The question is which of 8 crystals that contain molybdenum has a net spin moment per atom of 0.185 μB, within 0.020 μB. The net spin moment per atom is calculated for one candidate at a time with LDA in the unnamed code. Earlier calculations give the volume per atom for every candidate, listed below.

```
candidate          volume per atom (Å³)
MnMoN2 (P6_3/mmc)                 8.800
LiMoPO5 (Pnma)                   10.754
AlCo2Mo (Heusler)                11.933
ReW2MoS8 (P-6m2)                 16.942
Sr2TiMoO6 (I4/m)                 11.720
TiNbVMoO8 (Cm)                   11.851
AlFe2Mo (Heusler)                11.770
Co7W3Mo3 (R3m)                   12.034
```

For crystals that contain molybdenum, earlier results show that those with a larger volume per atom mostly have a smaller net spin moment per atom. That helps decide which candidate to try next.

First up is Co7W3Mo3, and its net spin moment per atom is 0.065 μB.

Too low, so the next choice is LiMoPO5, whose volume per atom is smaller at 10.754 Å³. The result is 0.204 μB.

With this result the crystal counts as a match for 0.185 μB, and no further candidates need to be checked.